Here we search for the pressure that brings the volume per atom of Si4SnC5 (P3m1) to 11.10 Å³ within 0.02 Å³, using r2SCAN in the unnamed code. Only 0, 1.5, 3 and 6 GPa can be chosen as settings for a run.

The first run, at 0 GPa, gives 11.41 Å³. The value so far is too high. Since pressure lowers the volume per atom, the next run uses 1.5 GPa, which gives 11.33 Å³. A straight line through the last two runs reaches the target at about 5.8 GPa. The nearest setting available is 6 GPa, and it gives 11.10 Å³. Since this lies within the tolerance, we stop here.